At which pressure does the volume per atom of InNiPd2 (F-43m) come to 14.457 Å³, within 0.030 Å³? We find out with PBEsol in Quantum ESPRESSO. We can run the calculation only at 0, 2, 4 and 6 GPa.

Run one uses 4 GPa and yields 14.396 Å³.

Our current result is too low. Because pressure lowers the volume per atom, we choose 2 GPa next. That run gives 14.550 Å³.

No setting meets the target of 14.457 Å³. The settings 2 GPa and 4 GPa are neighbours, and the target lies between their results. Neither result falls within the tolerance. The closest is 4 GPa, with 14.396 Å³. A straight line between the two results reaches 14.457 Å³ at about 3.2 GPa.